This section locates, by r2SCAN calculations in the unnamed plane-wave code, the pressure for which the volume per atom of SrBi2O6 (P-31m) equals 14.20 Å³ within 0.09 Å³. Calculations are available only at 0, 3, 6, 9 and 12 GPa.

At 0 GPa, the first calculation yields 16.03 Å³. It is known that pressure lowers the volume per atom. As the result was too high, the search moved to 3 GPa and obtained 15.44 Å³.

The linear estimate from the last two runs places the target near 9.3 GPa. We run at 9 GPa, the closest available setting, and obtain 14.52 Å³. Drawing a straight line through the last two results gives about 11.1 GPa for the target. At 12 GPa, the nearest setting available, the result is 14.15 Å³. This value falls within the tolerance, and no further runs are needed.